This part looks for the biaxial strain in the (001) plane that gives Al2SbAs (P-4m2) a volume per atom of 25.63 Å³, within 0.03 Å³. All runs use PBE+D3(BJ) in VASP. The settings we can compute are limited to -0.75, 0, +0.75 and +1.5 %.

The first run, at +1.5 %, gives 26.22 Å³. The value so far is too high. Since stretching a crystal usually gives it more volume, the next setting to try is +0.75 %, which gave 26.04 Å³. A linear estimate based on the last two runs gives about -0.96 %. The closest available choice is -0.75 %, which yields 25.65 Å³. That is within the tolerance, so the search stops here.